## On the biaxial strain in the (11-20) plane required for a chosen volume per atom in CdSe (wurtzite)

The task is to determine the biaxial strain in the (11-20) plane that brings the volume per atom of CdSe (wurtzite) to 28.64 Å³ ± 0.04 Å³, by calculations with PBEsol in VASP. Runs can be performed at -1.6, -0.8, 0, +0.8 and +1.6 % and at no other settings.

The search begins at 0 %, which gives 28.25 Å³.

It is established that stretching a crystal usually gives it more volume. With the value so far too low, the search continues at +1.6 %. The result is 28.66 Å³.

This meets the tolerance. The search is complete.